Screening crystals that contain mercury by Debye temperature

The search asks which of 12 crystals that contain mercury has a Debye temperature of 190.0 K, within 5.0 K. The Debye temperature is calculated with PET-MAD-S 1.6+D3(BJ) in UPET, one candidate at a time.

For every candidate, the mean atomic mass is known in advance and is listed in the following table.

| candidate | structure | mean atomic mass (u) |
|---|---|---|
| MgHgS2 | P-4m2 | 72.25 |
| Cd2HgTe2Se | Imm2 | 126.60 |
| Cd3Hg2Se2S3 | R3m | 99.25 |
| ZnHgS2 | P-4m2 | 82.52 |
| Hg2TeS | P3m1 | 140.21 |
| Zn2Cd3HgSe6 | P3m1 | 95.20 |
| MgBeHgS3 | P3m1 | 55.01 |
| Zn4HgSe2S3 | R3m | 71.62 |
| Cd3Hg2Te5 | R3m | 137.64 |
| Zn5Hg2Te6Se | Imm2 | 112.33 |
| Zn3HgTe2Se2 | Pmm2 | 101.23 |
| Cd3Hg2SeS4 | I-4m2 | 94.56 |

For crystals that contain mercury, earlier results show that the mean atomic mass and the Debye temperature mostly move in opposite directions, with a higher mean atomic mass usually meaning a lower Debye temperature. This pattern guided which candidates were tried.

A first calculation, for Zn3HgTe2Se2, returns 211.5 K.

That result is too high, so the next candidate is a crystal with a higher mean atomic mass: Zn5Hg2Te6Se, whose mean atomic mass is 112.33 u. It gives 193.7 K.

That result matches the target of 190.0 K, so this crystal is the one that was sought.